## Strain along [1-100] under uniaxial stress as a means of setting the uniaxial stress of WSeS (P-3m1)

At what strain along [1-100] under uniaxial stress does the uniaxial stress of WSeS (P-3m1) reach 4.8 GPa, within 0.5 GPa? We answer this with PET-MAD-S 1.6+D3(BJ) calculations in UPET. Runs are limited to -2.4, -1.2, +1.2 and +2.4 %, and no intermediate settings are available.

The initial calculation at −1.2 % yields −2.4 GPa. Physically, more stretching needs more tensile stress. As the value so far is too low, the next run was made with +2.4 %, which yields 5.0 GPa. The target value is thus reached within the tolerance, and the search ends at this point. An interpolation between the runs places the exact value of 4.8 GPa at about +2.30 %.